Here the goal is a shear modulus of 36.9 GPa, to within 3.0 GPa, and the candidates are 9 crystals that contain potassium. Using MACE-MPA-0 in MACE, we calculate them one at a time.

Previous calculations provide a starting point: the volume per atom of each candidate, shown here.

```
candidate          volume per atom (Å³)
KTa2AgO6 (P4/mmm)                  13.0
KTe2O6 (Fd-3m)                     16.1
KCrS2 (R-3m)                       20.5
KLaSn2O6 (Pmm2)                    13.8
KLaRu2S6 (P4/mmm)                  20.7
KCeTiO4 (P4/nmm)                   14.5
KNa2AuO (P4/mmm)                   23.4
KYSn2O6 (P4/mmm)                   13.5
KTi2PC (P4mm)                      21.5
```

The choice is guided by a pattern seen earlier in crystals that contain potassium. Those whose volume per atom is larger mostly have a lower shear modulus.

Our first calculation, for KLaRu2S6, gives 12.7 GPa. The result is below the target, so we turn to a crystal with a smaller volume per atom, namely KTe2O6 (16.1 Å³), which gives 48.6 GPa. The result is above the target, so we turn to a crystal with a larger volume per atom, namely KCrS2 (20.5 Å³), which gives 36.3 GPa. So this is the crystal we set out to find, and it took three runs to get there.